Finding the biaxial strain in the (0001) plane that gives LaYAl2O6 (R32) a wanted band gap

We want the band gap of LaYAl2O6 (R32) to be 4.450 eV, within 0.005 eV, and vary the biaxial strain in the (0001) plane to get there. The calculations use PBE in VASP 6.6.1. The calculations are limited to -2.4, -1.6, -0.8 and 0 %, and no other settings are possible.

At -1.6 % the result is 4.500 eV.

The value is above the target. With a single point the direction is not yet known, so we try -2.4 % next and get 4.447 eV. That is close enough to the target 4.450 eV, and the search ends after two runs.